I looked for the biaxial strain in the (001) plane at which the volume per atom of NiRuGe2 (P4/mmm) reaches 13.809 Å³, within 0.040 Å³, by calculating it with PBE in VASP. Only -1.5, 0, +1.5 and +3 % can be used as settings.

I started at 0 %, which gives 13.556 Å³. At this point the result was too low. It is known that stretching a crystal usually gives it more volume, so the next run used +1.5 % and gave 13.717 Å³.

A straight line through the last two runs reaches the target at about +2.4 %. The nearest available setting is +3 %, which gives 13.922 Å³. The search ends without a setting inside the tolerance. Settings +1.5 % and +3 % are neighbours and bracket the target of 13.809 Å³, yet both miss it. I report +1.5 % as the closest, giving 13.717 Å³, and a linear interpolation between +1.5 % and +3 % places the target at roughly +2.2 %.